Goal: a lattice parameter a of 3.11 Å for MgRh (CsCl type), within 0.01 Å, by choice of share of Rh replaced by Au. The runs are done with PBEsol in VASP. The calculations can be set up for the following settings and no others: 0, 25, 75 and 100 %.

At 0 %, the first calculation yields 3.08 Å. The first result, taken at an end of the range, was too low. This leaves only one direction open. Running with 25 % gives 3.11 Å. The result lies within the tolerance, and the target of 3.11 Å is met after two runs.